For Cs4Au7Sn2 (R-3m), we are looking for the share of Cs replaced by Rb that gives a lattice parameter c of 29.492 Å within 0.020 Å. Each run is an r2SCAN calculation in VASP 6.6.1. We can carry out the calculations at 0, 25, 50, 75 and 100 %, and at no other settings.

At 50 %, the starting point, the result is 29.412 Å. That is too low, and one run doesn't tell us which way to go, so we tried 100 % next. It gives 29.195 Å. The linear estimate from the two most recent runs is about 32 %, so we went to the nearest available setting, 25 %. That gives 29.492 Å. We are now within the tolerance of the target, so no further runs are needed. In total the search took three runs.

Here are all the runs so far, in the order they were made.

| share replaced (%) | c (Å) |
|---|---|
| 50 | 29.412 |
| 100 | 29.195 |
| 25 | 29.492 |